Crystals that contain selenium: screening by density

Calculations with PET-OMat-S in UPET are used to identify, among 13 crystals that contain selenium, a crystal with a density of 3.82 g/cm³, within 0.10 g/cm³. Candidates are taken one at a time. The mean atomic mass of each candidate is already known and is listed below.

```json
[
  {"candidate": "Zn4Cd4TeSeS6", "structure": "Fmm2", "mean atomic mass (u)": 69.4},
  {"candidate": "SnPb3TeSe2S", "structure": "Pmm2", "mean atomic mass (u)": 132.2},
  {"candidate": "Mn2SeS", "structure": "P3m1", "mean atomic mass (u)": 55.2},
  {"candidate": "Mg3SnPb2Se6", "structure": "C2/m", "mean atomic mass (u)": 90.0},
  {"candidate": "Zn3Hg5Se7S", "structure": "R3m", "mean atomic mass (u)": 111.5},
  {"candidate": "Cd4TeSe3", "structure": "P-43m", "mean atomic mass (u)": 101.8},
  {"candidate": "Mn2GaAgSe4", "structure": "I-42m", "mean atomic mass (u)": 75.4},
  {"candidate": "Cd5Te3Se2", "structure": "R3m", "mean atomic mass (u)": 110.3},
  {"candidate": "MgCd2Se3", "structure": "Cmc2_1", "mean atomic mass (u)": 81.0},
  {"candidate": "Mg7PbTe2Se6", "structure": "Amm2", "mean atomic mass (u)": 69.1},
  {"candidate": "Bi3SbTe5Se", "structure": "Cm", "mean atomic mass (u)": 146.6},
  {"candidate": "Ca3CrReSe7", "structure": "I4mm", "mean atomic mass (u)": 75.9},
  {"candidate": "ZnCd2Se3", "structure": "I-4m2", "mean atomic mass (u)": 87.9}
]
```

Earlier results for crystals that contain selenium show that a higher mean atomic mass mostly goes with a higher density. This tendency guided the choice of candidates.

For the first candidate, Zn3Hg5Se7S, the density comes out as 6.72 g/cm³.

This result is too high, so a crystal with a lower mean atomic mass is taken next: Mn2SeS, with 55.2 u. It gives 3.78 g/cm³.

As the result lies within the tolerance, the search ended with this crystal.